### Tuning the lattice parameter a of Na2O (antifluorite) by pressure

I ask at which pressure the lattice parameter a of Na2O (antifluorite) reaches 5.2757 Å, within 0.0200 Å, and answer it with PBEsol calculations in Quantum ESPRESSO. Only the settings 0, 5, 10 and 15 GPa are open to calculation.

The run at 0 GPa comes first and gives 5.5398 Å. Because pressure usually shortens the lattice parameters, a value that is too high tells me which side to search. I choose 5 GPa and obtain 5.3847 Å. The linear estimate through the last two points is 8.5 GPa. Taking the nearest available setting, 10 GPa, I obtain 5.2728 Å. The result falls inside the tolerance, and I stop the search at this point.